Exercise: the pressure that gives Co7Cu2Ag3 (P3m1) a chosen density

Problem: for Co7Cu2Ag3 (P3m1), which pressure brings the density to 9.845 g/cm³ within 0.030 g/cm³? Each trial is an EAM calculation in LAMMPS. The available settings are limited to 0, 2.5, 5 and 10 GPa.

The first run, at 0 GPa, gives 9.228 g/cm³.

Because pressure raises the density, a result that is too low calls for 2.5 GPa next. It gives 9.387 g/cm³.

By a straight line through the last two runs, the target lies at about 9.7 GPa. Running 10 GPa, the closest available, yields 9.830 g/cm³.

This is within the tolerance, and the search stops here, after three runs.

The table below collects each run in turn, from first to last.

```
pressure (GPa)  density (g/cm³)
0                         9.228
2.5                       9.387
10                        9.830
```